### A crystal with a given work function among films with (0001) faces

We search 10 films with (0001) faces for a work function of 4.12 eV, within 0.04 eV. Each candidate is calculated in turn with PBE in Quantum ESPRESSO. The mean nearest-neighbour distance of each candidate is known from earlier calculations:

```
candidate       crystal structure                     film  mean nearest-neighbour distance (Å)
Cu2Rh(0001)                     –  13 Å, Rh at the surface                                2.571
Ti9SnPb2(0001)                  –   7 Å, Pb at the surface                                2.875
WSi2(0001)                 P6_422                   11.1 Å                                2.506
Cd2Pb3(0001)                    –  15 Å, Cd at the surface                                3.456
ScCd3(0001)              P6_3/mmc                    9.8 Å                                3.053
CoCuAu(0001)                    –  13 Å, Au at the surface                                2.520
FeCo2(0001)             CdI2 type                    6.2 Å                                2.489
Nb3Te4(0001)               P6_3/m                    3.6 Å                                2.752
Cu3Sn(0001)              P6_3/mmc                   10.8 Å                                2.641
Mg2AlAu(0001)                   –   8 Å, Al at the surface                                2.737
```

Earlier data on films with (0001) faces show a trend. A larger mean nearest-neighbour distance mostly comes with a smaller work function.

ScCd3(0001) is calculated first. The work function is 3.84 eV. The result falls short of the target. We move to Ti9SnPb2(0001), with a smaller mean nearest-neighbour distance of 2.875 Å, and get 4.11 eV. This is the crystal sought. The search ends after two runs.